Our aim is to find the pressure at which TaRuS4 (P2_1/c) has a lattice parameter b of 5.8246 Å, within 0.0100 Å. To this end we carry out a series of PBE calculations in Quantum ESPRESSO. Here the choice is limited: a run can be performed at 0, 5, 10 and 15 GPa, and at no other setting.

The search opens with a run at 10 GPa, which gives 5.6800 Å.

To correct a value that is too low, we use the fact that pressure usually shortens the lattice parameters. It points to 0 GPa as the next setting, for which we find 5.8219 Å. Since this is within the tolerance of the target, the search ends at this point.